Tuning the band gap of In6TeSe4S (single layer) through the strain along the line at right angles to a shortest lattice vector under uniaxial stress

The task was to set the strain along the line at right angles to a shortest lattice vector under uniaxial stress so that In6TeSe4S (single layer) had a band gap of 1.33 eV, within 0.01 eV. Calculations with PBE in GPAW 26.7.0 answered it. We could run the calculations at 0, +0.8, +1.6 and +3.2 % and at no other settings.

The search began at +0.8 %, which gave 1.38 eV.

The value lay above the target. One run could not tell us which way to move. At 0 %, we got 1.42 eV.

From the last two runs, a straight line gave about +1.80 %. We took +1.6 %, the closest available. It gave 1.33 eV.

The result was close enough to the target of 1.33 eV. The search ended after three runs.